Search over thickness of a film with (10-10) faces for a wanted ionisation energy in ZnTe (wurtzite)

Search over thickness of a film with (10-10) faces for ZnTe (wurtzite), target ionisation energy 5.988 eV within 0.008 eV, using PBE0@PBE in GPAW 26.7.0. All structures had been relaxed with PBEsol before these calculations. Only 3.7, 7.4, 11.1 and 14.8 Å are available as settings.

Run 1, at 3.7 Å, gives 6.244 eV.

With the first run at an end of the range and its value too high, only one direction is left. Running 11.1 Å gives 6.011 eV.

The last step helped but fell short, so 14.8 Å is next, giving 5.990 eV.

This is within tolerance, and the search ends after three runs.